For Ta3NbO10 (Pm), the question is which biaxial strain in the (001) plane brings the band gap to 2.80 eV, within 0.01 eV. Runs with LDA in the unnamed code settle it. We are restricted to the settings 0, +1.2, +2.4 and +3.6 %, since these are the only ones for which calculations can be run.

The search starts at 0 %, where the calculation gives 2.86 eV.

A value that is too high at the very edge of the range leaves only one side to search. Of the settings on that side, +2.4 % comes next. It gives 2.75 eV.

A straight line through the last two runs reaches the target at about +1.3 %. The nearest setting available is +1.2 %, which gives 2.80 eV.

This lies within the tolerance of the target, so the search ends after three runs.